Using VASP 6.6.1 with PBE, we calculate the bulk modulus of 12 crystals of three elements one at a time, until one reaches 63.30 GPa within 5.00 GPa. The table below summarizes the volume per atom of each candidate, taken from earlier calculations.

\begin{tabular}{lrr}
\hline
candidate & structure & volume per atom (Å³) \\
\hline
PbZrO3 & cubic perovskite & 14.68 \\
Ga3AlN4 & P3m1 & 11.48 \\
Sc2AlN3 & I-4m2 & 13.25 \\
ZnHg2Te3 & C2 & 31.78 \\
CdPbAs2 & P-4m2 & 31.17 \\
Rb2PtSi2 & P-3m1 & 41.89 \\
AlGa4As5 & R3m & 23.73 \\
Ba3CdO4 & Pm-3m & 20.39 \\
LiNbO3 & R-3 & 11.44 \\
Si4Ge3Sn & Pm-3m & 19.25 \\
CdPb2S3 & P-3m1 & 24.86 \\
ZrGeN2 & R-3m & 13.11 \\
\hline
\end{tabular}

For crystals of three elements, earlier results suggest a simple trend: the volume per atom and the bulk modulus tend to move in opposite directions, so a larger volume per atom mostly means a lower bulk modulus. We let this trend guide the search.

The calculation for LiNbO3 comes first and gives 82.21 GPa. This is too high, so we turn to a crystal with a larger volume per atom: PbZrO3, whose volume per atom is 14.68 Å³. It gives 156.41 GPa. This result for PbZrO3 lies further from the target, which the rule of thumb did not predict. So the volume per atom is only part of the picture, and we carry on. We are above the target, and a crystal with a larger volume per atom comes next: CdPbAs2, at 31.17 Å³. Its result is 42.30 GPa. A linear estimate gives a volume per atom of about 28.14 Å³. Among the remaining candidates, CdPb2S3 comes closest at 24.86 Å³. It gives 58.63 GPa. This is close enough to the target, so we have found the crystal in question.